Screening crystals of the CdI2 type for density

The aim is a crystal among 8 crystals of the CdI2 type whose density is 15.972 g/cm³, within 0.200 g/cm³. The density is obtained with MACE-MPA-0 in MACE for one candidate after another. Known values of the mean atomic mass for all candidates are given below.

| candidate | mean atomic mass (u) |
|---|---|
| Pd2Rh | 105.25 |
| CoNi2 | 58.77 |
| PdTe2 | 120.54 |
| Nb2C | 65.94 |
| AgW2 | 158.52 |
| Ni2Rh | 73.43 |
| NiSi2 | 38.29 |
| TiTe2 | 101.02 |

Among crystals of the CdI2 type, a higher mean atomic mass has mostly gone with a higher density in earlier results. The search uses this to pick the next candidate. The search starts with Nb2C, which gives 7.787 g/cm³. The target lies above this value, so AgW2, at a higher mean atomic mass of 158.52 u, is calculated next: 15.966 g/cm³. The search ends with this crystal, which meets the target of 15.972 g/cm³ after two runs.